Calculations with rev-vdW-DF2 in VASP 6.6.1 are used to locate the pressure at which the lattice parameter c of AsI3 (R-3) equals 19.93 Å to within 0.06 Å. Runs are available only at 0, 0.5, 1 and 1.5 GPa.

The first run, at 1.5 GPa, gives 19.43 Å. Because pressure usually shortens the lattice parameters, a value that is too low calls for a move toward 1 GPa. That run gives 19.60 Å. A linear estimate from the last two runs puts the target near 0.03 GPa. The closest setting available is 0 GPa, and it yields 20.11 Å. A straight line through the last two runs reaches the target at about 0.35 GPa. The nearest available setting, 0.5 GPa, gives 19.82 Å. No setting meets the target. The neighbours 0 GPa and 0.5 GPa bracket 19.93 Å without either falling within the tolerance. 0.5 GPa comes closest, at 19.82 Å, and linear interpolation places the target near 0.31 GPa.